### Selecting one of the crystals that contain silicon by its effective electron mass

Which of 10 crystals that contain silicon reaches an effective electron mass of 0.53 mₑ, within 0.01 mₑ? To answer this, I computed the effective electron mass of one candidate at a time with r2SCAN+D4 in VASP.

Table 1 lists the band gap of each candidate, taken from earlier calculations.

| candidate | structure | band gap (eV) |
|---|---|---|
| Si2SeS3 | P-3m1 | 1.3 |
| SiTeS | Ima2 | 1.3 |
| Si3N4 | I-43d | 4.7 |
| MgSiSb2 | Pna2_1 | 1.0 |
| MgSiAs2 | Pna2_1 | 1.8 |
| MgSiP2 | Pna2_1 | 2.1 |
| SiO2 | P6_222 | 6.3 |
| SiO2 | P3_221 | 6.7 |
| Si4Se7S | P3m1 | 0.8 |
| Si2TeS3 | Cm | 2.2 |

For crystals that contain silicon, previous results indicate that the effective electron mass is mostly larger when the band gap is larger. This guided my selection.

My first calculation was for MgSiAs2, giving 0.39 mₑ.

The value falls short of the target. I therefore chose a candidate with a larger band gap, namely Si3N4 (4.7 eV), and obtained 0.60 mₑ.

The result lies above the target, which calls for a smaller band gap. I took Si2TeS3, at 2.2 eV, and its calculation gave 0.81 mₑ.

The result for Si2TeS3 moved away from the target, contrary to the rule of thumb, so the band gap is evidently not all that matters. I continued the search nonetheless. Since the result is above the target, the next candidate was MgSiP2, with a smaller band gap of 2.1 eV. This gave 0.52 mₑ.

The crystal thus meets the criterion, and the search was complete after four runs.